Screening of crystals of space group P-3m1 by formation energy

Which of 10 crystals of space group P-3m1 has a formation energy of -0.401 eV/atom, within 0.070 eV/atom? The formation energy is calculated with LDA in CP2K for one candidate at a time. Each candidate's mean atomic mass is known in advance and appears in the following table.

| candidate | mean atomic mass (u) |
|---|---|
| InB2As3 | 60.2 |
| Sc2AlN3 | 26.5 |
| Sc2InN3 | 41.1 |
| Mg3Se2S | 43.8 |
| ZrMoN2 | 53.8 |
| Al2SnPbO6 | 47.6 |
| Sc2GaN3 | 33.6 |
| Co2NiSi6 | 38.3 |
| GePb2Se3 | 120.7 |
| YGa5N6 | 43.5 |

The choice of candidates is guided by earlier results for crystals of space group P-3m1, in which a higher mean atomic mass mostly coincides with a higher formation energy.

First, YGa5N6 is calculated, giving a formation energy of -0.569 eV/atom. To raise the value, the next candidate is Al2SnPbO6, with a higher mean atomic mass of 47.6 u. Its result is -2.172 eV/atom. The calculation for Al2SnPbO6 did not bring the result closer to the target, which shows that factors other than the mean atomic mass play a part. The search goes on. Because the result is too low, GePb2Se3 is calculated next. Its mean atomic mass of 120.7 u is higher, and it yields -0.399 eV/atom. The crystal therefore meets the requirement, and no further candidate is examined.